Question: which of 11 crystals of space group Cc has an effective electron mass of 0.34 mₑ, within 0.06 mₑ? The effective electron mass is calculated for one candidate at a time with PBE in the unnamed code. Candidates and their band gap from prior calculations:

```
candidate   band gap (eV)
Ag2GeS3             0.304
Si3Ge3N8            3.076
ScBS2O              2.122
Ge2SnN4             0.631
Au2BiSbSe4          0.800
HfSi2N4             1.876
GaCuSeS             0.338
BaSrIn2O5           1.033
YAlGaN3             2.466
ScBSO2              3.080
Hf3Ge3N8            2.257
```

Guide for the search: in crystals of space group Cc, earlier results pair a larger band gap mostly with a larger effective electron mass.

For Hf3Ge3N8, calculated first, the result is 0.50 mₑ.

Since the value is above the target, HfSi2N4 follows, with its smaller band gap of 1.876 eV. It gives 0.48 mₑ.

A smaller band gap should lower the result. Candidate Au2BiSbSe4 (0.800 eV) gives 0.36 mₑ.

This crystal meets the target within tolerance, found after three runs. End of search.